A search for band gap among crystals of space group P-1

Among 8 crystals of space group P-1, which one reaches a band gap of 0.34 eV, within 0.06 eV? Calculations with PBE in VASP 6.6.1 go through them one at a time.

The table below shows each candidate's mean nearest-neighbour distance, as found in earlier calculations.

| candidate | mean nearest-neighbour distance (Å) |
|---|---|
| Bi3AsO7 | 2.01 |
| Sc8AlGaN10 | 2.20 |
| Zr2HfTiO8 | 2.03 |
| YAl10InN12 | 2.01 |
| Sc2AlGaN4 | 2.12 |
| Bi3SbO7 | 2.09 |
| HfSiSn2O8 | 1.91 |
| Bi3PO7 | 1.93 |

The choice is guided by a trend seen earlier for crystals of space group P-1: those with a larger mean nearest-neighbour distance tend to have a smaller band gap.

The search opens with Sc2AlGaN4, and the result is 1.03 eV. The result is above the target. Moving to a larger mean nearest-neighbour distance, we try Sc8AlGaN10 (2.20 Å), which gives 0.35 eV. That matches 0.34 eV closely enough, so this crystal is the one.